Take ScTaIn2As2 (F222). We change its biaxial strain in the (001) plane until the density is 8.304 g/cm³, within 0.010 g/cm³. The calculations are SevenNet-l3i5, done in SevenNet. There are runs at 0, +0.75, +1.5 and +2.25 %. Those are the only settings we can use.

First try: 0 %. That gives 8.528 g/cm³. The value came out too high. What we know is that stretching a crystal usually lowers its density. So +0.75 % is the sensible next step. It gives 8.451 g/cm³.

From a straight line through the last two runs, the target sits at roughly +2.18 %. Running at +2.25 %, the closest option, gives 8.303 g/cm³. This is close enough to 8.304 g/cm³. We are done, after three runs.